The question is which of 11 crystals that contain boron has a product of resistivity and mean free path of 8.4 ×10⁻¹⁶ Ω m², within 0.2 ×10⁻¹⁶ Ω m². We calculate the product of resistivity and mean free path for one candidate at a time, with PBEsol in GPAW 26.7.0.

Earlier calculations already give the volume per atom for every candidate. These values are collected in the following table.

| candidate | volume per atom (Å³) |
|---|---|
| CrB (Cmcm) | 8.2 |
| TaB (Cmcm) | 11.1 |
| Hf2BC (R-3m) | 13.0 |
| HfB (Cmcm) | 12.7 |
| YB2 (P6/mmm) | 11.8 |
| WB (Cmcm) | 10.3 |
| HfNbB4 (Immm) | 9.4 |
| CrB2 (P6/mmm) | 7.4 |
| MoB2 (R-3m) | 9.0 |
| NbVB4 (Immm) | 8.5 |
| CrMoB4 (Immm) | 8.1 |

The choice is guided by earlier results for crystals that contain boron. In those, crystals with a larger volume per atom mostly show a larger product of resistivity and mean free path.

For HfNbB4, the first candidate, the product of resistivity and mean free path is 9.6 ×10⁻¹⁶ Ω m². Since we are above the target, we move to a smaller volume per atom. NbVB4, at 8.5 Å³, gives 7.1 ×10⁻¹⁶ Ω m². From a linear estimate through the two most recent results, the target should lie at a volume per atom of about 9.0 Å³. The next candidate is MoB2, with 9.0 Å³, and it gives 8.5 ×10⁻¹⁶ Ω m². This crystal is therefore the one we were looking for, and the search ends after three runs.